Which of 8 films with (001) faces that contain oxygen has an electron affinity of 4.43 eV, within 0.07 eV? To find out, the electron affinity is calculated for one candidate at a time with LDA in CP2K 2026.2. It should be kept in mind that the geometries come from a prior relaxation with r2SCAN.

The band gap of every candidate is already known from earlier calculations, as the following table shows.

```
candidate,crystal structure,film,band gap (eV)
Al2Ga2GeO8(001),C2/m,22.9 Å,1.442
GeO2(001),rutile,5.8 Å,2.283
CaTiO3(001),Pnma,8.0 Å,2.109
CaMoO4(001),I4_1/a,8.5 Å,3.299
NaIO4(001),I4_1/a,11.4 Å,2.395
ScGaO3(001),Pnma,7.5 Å,2.769
Ga2O3(001),C2/m,22.6 Å,1.050
TiO2(001),C2/m,12.5 Å,2.385
```

Among films with (001) faces that contain oxygen, a larger band gap has mostly gone together with a smaller electron affinity in earlier results, and the search uses this to decide which candidate to try. Taking NaIO4(001) first, we obtain 5.96 eV. Because the last value is too high, the next candidate should have a larger band gap. CaMoO4(001), at 3.299 eV, is chosen and yields 4.45 eV. This crystal is therefore the one the search was looking for.